Matching a target formation energy within crystals of four elements

Using LDA in VASP, I calculate the formation energy of 11 crystals of four elements one at a time until one reaches -2.7900 eV/atom within 0.1000 eV/atom. For each candidate, the volume per atom from earlier calculations is:

```
candidate           volume per atom (Å³)
ScAl2BiO6 (P4/mmm)                  9.77
WTeSe3O3 (Cmm2)                    25.24
Hg4TeSe2S (Amm2)                   28.64
Ba2ZrHfO6 (P4/mmm)                 14.22
HfTiOs2As2 (Amm2)                  15.27
SrHf2PbO6 (P4/mmm)                 13.49
Zr2Hf2TiN5 (I4mm)                  11.00
BaSrNb2O6 (P4/mmm)                 13.00
NaNbAg2S4 (I-42m)                  22.79
ZrNbPb2O6 (P4/mmm)                 13.42
Lu2GaInO6 (P-3m1)                  12.89
```

In earlier results for crystals of four elements, the formation energy was mostly higher when the volume per atom was larger. This guides the search. The search begins with Zr2Hf2TiN5. Its formation energy is -2.1709 eV/atom. That is too high, so I take a crystal with a smaller volume per atom next: ScAl2BiO6, whose volume per atom is 9.77 Å³. It gives -2.8745 eV/atom. This is the crystal I was looking for, so the search ends here.